**Finding the strain along [11-20] under uniaxial stress at which Al2GaInO6 (R3) has a given band gap**

Exercise: at which strain along [11-20] under uniaxial stress does the band gap of Al2GaInO6 (R3) reach 2.705 eV, within 0.010 eV? We answer this with calculations using PBE in VASP 6.6.1. Only the following settings can be computed: -3, -1.5, 0, +1.5 and +3 %.

At -1.5 %, the first calculation gives 2.904 eV. This is too high. One run does not show which way to go. So a second run is made at 0 %. It gives 2.875 eV. The last step went the right way, but not far enough. So the next run is at +3 %, further on. It gives 2.702 eV. This meets the target of 2.705 eV within the tolerance. The search took three runs. Between the runs, interpolation puts the exact value of 2.705 eV at about +2.95 %.